The goal is to find the biaxial strain in the (001) plane at which the band gap for GaAl3N4 (Pm) comes to 3.36 eV, within 0.02 eV. I ran PBEsol calculations in ABINIT at several settings. Keep in mind that runs are only possible at 0, +0.75, +1.5 and +2.25 %, so the answer has to be one of those settings.

The first run, at 0 %, gives 3.42 eV.
That first value was too high, and because it came from the setting at the edge of the range, there's just one direction left to try. +1.5 % came next and gave 3.21 eV.
A straight-line fit to the last two runs points to about +0.43 %. The nearest setting is +0.75 %, with a result of 3.35 eV.
That sits within the tolerance of the target, so no further runs are needed. Total: three runs.